The biaxial strain in the (10-10) plane at which the density of ScB2 (P6/mmm) reaches 3.718 g/cm³, within 0.010 g/cm³, is sought by calculations with PBE in Quantum ESPRESSO. The available settings are limited to -1.6, -0.8, 0, +0.8 and +1.6 %.

A first run is made at 0 % and gives 3.671 g/cm³.

Because stretching a crystal usually lowers its density, and the value so far is too low, the search was moved to -0.8 %. A value of 3.724 g/cm³ was found. At -0.8 %, the value of 3.724 g/cm³ lies within the tolerance of the target, and the search is ended after two runs.